Determination of the biaxial strain in the (001) plane at which NaSrTa2O6 (Cmmm) attains a specified mean nearest-neighbour distance

For NaSrTa2O6 (Cmmm), the biaxial strain in the (001) plane is to be found at which the mean nearest-neighbour distance equals 2.151 Å within 0.003 Å. Runs are made with LAK in VASP. Calculations are available only at the settings -2, -1, 0, +1 and +2 %.

At −2 %, a value of 2.120 Å is obtained. The current value being too low, the next setting is taken on the side indicated by the fact that stretching a crystal usually moves its atoms apart. At 0 %, 2.145 Å is found. The change was in the right direction but too small. A run further on, at +1 %, gives 2.161 Å. Between the neighbouring settings 0 % and +1 % no further setting is available, and the target of 2.151 Å falls between their results. Neither result is within the tolerance. The best approximation is 2.145 Å, obtained at 0 %. By interpolation along a straight line, the target would be reached at about +0.4 %.

In the table below, each run is given in the order in which it was performed.

```
strain (%)  mean nearest-neighbour distance (Å)
−2                                        2.120
0                                         2.145
1                                         2.161
```